Locating the biaxial strain in the (001) plane at which CdO (rock salt) reaches a set density

The aim is to find the biaxial strain in the (001) plane at which CdO (rock salt) has a density of 8.12 g/cm³, to within 0.02 g/cm³. Calculations use r2SCAN in VASP. Runs are possible only at -2, -1, 0, +1 and +2 %, so the answer is limited to these settings.

Starting from 0 %, the calculation returns 8.09 g/cm³. Setting -1 % is tried next and gives 8.17 g/cm³. The choice follows from the last result being too low, since stretching a crystal usually lowers its density. Between the neighbouring settings -1 % and 0 %, the result passes 8.12 g/cm³, but neither setting lands within the tolerance. The best available is 0 %, which gives 8.09 g/cm³. Interpolating linearly between the two results gives an estimate of about -0.4 %.